## A search over biaxial strain in the (0001) plane for a target mean nearest-neighbour distance in NbWS4 (P-6m2)

Aim of this experiment: find the biaxial strain in the (0001) plane that brings the mean nearest-neighbour distance of NbWS4 (P-6m2) to 2.4704 Å (tolerance 0.0020 Å). Method: PBE+D3(BJ), as implemented in GPAW. For this question, only the settings 0, +1.5, +3 and +4.5 % are open to us in the runs.

The first run, at 0 %, gives 2.4346 Å. Known from physics: stretching a crystal usually moves its atoms apart. With the current value too low, the search moves to +1.5 % and obtains 2.4459 Å.

From a linear estimate through the two most recent runs, the target should lie at about +4.8 %. The next run is at +4.5 %, the nearest available setting, and gives 2.4696 Å. That is close enough to the target, and no further run is needed.